The aim is to find, among 9 crystals that contain rhodium, one with a density of states near the Fermi level of 0.30 states/eV per atom to within 0.02 states/eV per atom. Each candidate was calculated in turn with optB88-vdW in CP2K.

The candidates with their known mean atomic mass:

```
candidate  structure  mean atomic mass (u)
Li2GaRh        F-43m                  46.6
Al2RhRu      Heusler                  64.5
LiRh2As      Heusler                  71.9
GaRh       CsCl type                  86.3
AlRh       CsCl type                  64.9
NbRh          P4/mmm                  97.9
RhRu           P-3m1                 102.0
InRh       CsCl type                 108.9
LaRhGe3         I4mm                  91.9
```

For crystals that contain rhodium, earlier results show that a higher mean atomic mass mostly goes with a higher density of states near the Fermi level. The choice of candidate follows this.

Starting with GaRh, we obtain 0.42 states/eV per atom.

The result is above the target, so we moved to AlRh, whose mean atomic mass is lower at 64.9 u. It gives 0.31 states/eV per atom.

This meets the target of 0.30 states/eV per atom, so it is the crystal in question.